Question: which share of Zn replaced by Hg brings the transverse speed of sound of ZnSe (wurtzite) to 1.941 km/s, within 0.050 km/s? Method: PBEsol in the unnamed code. Calculations can be run at 0, 25, 50, 75 and 100 % and at no other settings.

At 75 %, the first result is 1.460 km/s.

This is too low. One run does not show which way to go, so a second run is made at 100 %. It gives 1.319 km/s.

Moving that way made things worse. The other side is tried next, at 25 %. The result is 1.930 km/s.

This lies close enough to the target of 1.941 km/s. The search stops after three runs.